The task is to find the biaxial strain in the (0001) plane at which the density of Ga3SbAsP (P3m1) reaches 4.983 g/cm³, within 0.010 g/cm³. Calculations with PBEsol in VASP 6.6.1 answer this. Calculations are available only at -1.5, -0.75, 0, +0.75 and +1.5 %.

At 0 %, the first run gives 5.105 g/cm³. A result that is too high calls for a change of setting. The change is chosen because stretching a crystal usually lowers its density. +0.75 % is taken next. It yields 5.047 g/cm³.

The straight line through the last two points gives +1.58 %. The nearest possible setting is +1.5 %. There the value is 4.990 g/cm³. This is within the tolerance. The search ends here.